# Finding the right volume per atom among crystals that contain tin

Our candidates are 14 crystals that contain tin. The goal is a volume per atom of 21.979 Å³, within 0.800 Å³. Each calculation uses SCAN in VASP 6.6.1 and covers one crystal. The mean atomic mass is already known for every candidate. Here it is:

| candidate | mean atomic mass (u) |
|---|---|
| Si3SnO8 (Immm) | 28 |
| BaSnN3 (cubic perovskite) | 60 |
| Cu3Sn (Fm-3m) | 77 |
| Al2SnPbO6 (P4/mmm) | 48 |
| Si3Ge2Sn3 (Cm) | 73 |
| InAg9Sn2 (P2) | 110 |
| Ca2TiSnO6 (P4/mmm) | 34 |
| ZrGeSn2Se4S4 (C2) | 70 |
| KSnAs (P6_3mc) | 78 |
| GeSnO4 (Cmmm) | 43 |
| Sn2Pb (antifluorite) | 148 |
| ZrTiSn2O6 (P4mm) | 47 |
| InHgSnO4 (Pmc2_1) | 71 |
| SrMg2InSn (I4mm) | 74 |

To choose, we use what earlier results show for crystals that contain tin. Those with a higher mean atomic mass mostly have a larger volume per atom as well.

Our first calculation is for GeSnO4. It gives 10.691 Å³. Too low. The next candidate should have a higher mean atomic mass. We choose Cu3Sn, whose mean atomic mass is 77 u, and get 13.868 Å³. We are below the target. So we look for a higher mean atomic mass. InAg9Sn2, at 110 u, gives 18.490 Å³. A straight line through the last two results puts the target at a mean atomic mass of about 135 u. Of the crystals left, Sn2Pb comes nearest, at 148 u. It gives 33.588 Å³. After four runs, the search stops here without a match. The results so far, read together with the rule that guided the search, put the wanted mean atomic mass between 110 u and 148 u. None of the untried candidates falls in that range. The closest result was for InAg9Sn2, at 18.490 Å³.